# Which strain along [001] under uniaxial stress brings HfSeS (P2_1/m) to the desired volume per atom

The task was to determine the strain along [001] under uniaxial stress that brings the volume per atom of HfSeS (P2_1/m) to 22.912 Å³ within 0.020 Å³. I used PBE+D3(BJ) in VASP 6.6.1 for this. The calculations can only be carried out at -1.6, -0.8, 0, +0.8 and +1.6 %, so the answer is limited to these settings.

The first run, at 0 %, gave 23.033 Å³. It is known that stretching a crystal usually gives it more volume. As the value was too high, the next run used -1.6 %, and the result was 22.796 Å³. Drawing a straight line through the last two results, one arrives at about -0.82 %. The closest setting available is -0.8 %, and it gave 22.914 Å³. With this result the target is met within the tolerance, after three runs.